This brief records a search for the shear strain between [001] and [110] that brings the mean nearest-neighbour distance of SiPbO3 (cubic perovskite) to 1.9964 Å, to within 0.0008 Å, using PBEsol as implemented in VASP. Only the settings 0, +2.25, +4.5 and +6.75 % are accessible to the calculations.

The first run, at +6.75 %, gives 1.9949 Å. An extreme setting was used for the first run, and the resulting value fell short of the target. The remaining settings all lie on one side of it. Of these, +4.5 % came next and gave 1.9987 Å. Although the target of 1.9964 Å lies between the results for the neighbouring settings +4.5 % and +6.75 %, neither is within the tolerance. The closest result belongs to +6.75 %, namely 1.9949 Å. By linear interpolation, the target would be reached at approximately +5.9 %.